Gd2Sn2O7 (Fd-3m): finding the biaxial strain in the (001) plane that gives the wanted mean nearest-neighbour distance

I looked for the biaxial strain in the (001) plane that gives Gd2Sn2O7 (Fd-3m) a mean nearest-neighbour distance of 2.1155 Å, allowing 0.0020 Å either way. The calculations use PET-OMat-S in UPET. The available runs cover -4.5, -3, -1.5 and 0 % and nothing in between.

At 0 % the result is 2.1415 Å. At this point the value was too high, and it is known that stretching a crystal usually moves its atoms apart. Following that, I tried -1.5 %, which gave 2.1277 Å.

Drawing a straight line through the last two results puts the target at about -2.8 %. At -3 %, the nearest setting I can use, the result is 2.1145 Å. This lies close enough to the target of 2.1155 Å, and I stopped after three runs.